The exercise asked which of 11 crystals of two elements had a maximum atomic spin moment of 1.0 μB, within 0.1 μB. The maximum atomic spin moment was calculated with PBEsol+SOC in VASP 6.6.1, one candidate at a time. The calculations started from structures that had been relaxed with PBEsol.

The table below lists the density of states near the Fermi level of each candidate, taken from earlier calculations.

| candidate | DOS within 0.2 eV of the Fermi level (states/eV per atom) |
|---|---|
| Co7Pt (Fm-3m) | 1.2 |
| Co3Rh (Cu3Au type) | 1.4 |
| MnCo (CsCl type) | 0.9 |
| TiAg3 (P6_3/mmc) | 1.1 |
| MnAl (P4/mmm) | 0.5 |
| Mn8Cr (I4/mmm) | 1.8 |
| Fe3Sn (P6_3/mmc) | 0.7 |
| MnRu (CsCl type) | 0.6 |
| FeNi3 (Cu3Au type) | 0.8 |
| FeCo (CsCl type) | 0.8 |
| Nb2Co7 (C2/m) | 1.5 |

The choice was guided by earlier results for crystals of two elements: among them, a higher density of states near the Fermi level mostly came with a smaller maximum atomic spin moment. For the first candidate, MnRu, the calculation gave 2.9 μB. The last value exceeded the target, so Nb2Co7, with its higher density of states near the Fermi level of 1.5 states/eV per atom, was calculated next, giving 0.9 μB. This crystal fell within the tolerance, so the search was complete after two runs.